The question is at which biaxial strain in the (001) plane the mean nearest-neighbour distance of ZnTe (zinc blende) reaches 2.6534 Å, within 0.0020 Å. Calculations with r2SCAN in GPAW 26.7.0 are used to answer it. No settings other than -1.5, 0, +1.5 and +3 % can be run.

A first run at 0 % gives 2.6399 Å.

Because stretching a crystal usually moves its atoms apart, the search can respond to a value that is too low in a definite way. It continues with +1.5 %. That run gives 2.6524 Å.

This result is within the tolerance. No further run is needed.